# Searching crystals of two elements for a given heat capacity at 300 K

Using PET-OMAD-S calculations in UPET 0.3.1, one crystal at a time, we look among 10 crystals of two elements for a heat capacity at 300 K of 21.70 J/(K·mol of atoms), within 0.20 J/(K·mol of atoms).

Earlier calculations give the mean nearest-neighbour distance of each candidate, as listed in the table below.

<table>
<tr><th>candidate</th><th>structure</th><th>mean nearest-neighbour distance (Å)</th></tr>
<tr><td>NiMo3</td><td>Cu3Au type</td><td>2.7065</td></tr>
<tr><td>Al2Cu</td><td>Cmcm</td><td>2.6585</td></tr>
<tr><td>YHg</td><td>CsCl type</td><td>3.1728</td></tr>
<tr><td>Na5Mg</td><td>P-62m</td><td>3.5232</td></tr>
<tr><td>MoP</td><td>NiAs type</td><td>2.4462</td></tr>
<tr><td>HfO2</td><td>P4_2/nmc</td><td>2.0512</td></tr>
<tr><td>TaAs2</td><td>I4/mmm</td><td>2.7360</td></tr>
<tr><td>SiGe</td><td>Imm2</td><td>2.3768</td></tr>
<tr><td>ZrOs</td><td>CsCl type</td><td>2.8128</td></tr>
<tr><td>TaC</td><td>zinc blende</td><td>2.0751</td></tr>
</table>

Among crystals of two elements, earlier results show that a larger mean nearest-neighbour distance mostly goes with a higher heat capacity at 300 K. This trend helps us decide which candidate to try next. First we calculate TaAs2 and obtain a heat capacity at 300 K of 24.49 J/(K·mol of atoms). The value lies above the target, so the next candidate should have a smaller mean nearest-neighbour distance. We take TaC, with 2.0751 Å, and obtain 18.04 J/(K·mol of atoms). A straight line through the last two results puts the target at a mean nearest-neighbour distance of about 2.4501 Å. Of the candidates left, MoP comes nearest with 2.4462 Å, and it gives 22.11 J/(K·mol of atoms). If the last two results are joined by a straight line, the target falls at a mean nearest-neighbour distance of about 2.4088 Å. The remaining candidate closest to this is SiGe, with 2.3768 Å, and we find 21.78 J/(K·mol of atoms). This is the crystal we were looking for, and it took four runs to find it.